## Finding the strain along [001] under uniaxial stress that gives BaTi2Sb2S (P4/mmm) a target mean nearest-neighbour distance

The mean nearest-neighbour distance of BaTi2Sb2S (P4/mmm) should come to 2.717 Å, within 0.001 Å. I search over the strain along [001] under uniaxial stress, with PET-OMat-S in UPET. I can only run the calculation at -0.8, 0, +0.8 and +1.6 %.

I start at 0 %. It gives 2.710 Å. I need to correct a value that is too low. Given that stretching a crystal usually moves its atoms apart, the setting to try is +0.8 %. It yields 2.714 Å. Drawing a straight line through the last two results, I expect the target at about +1.40 %. At +1.6 %, the nearest setting, the result is 2.717 Å. This result is within the tolerance, so no further runs are needed.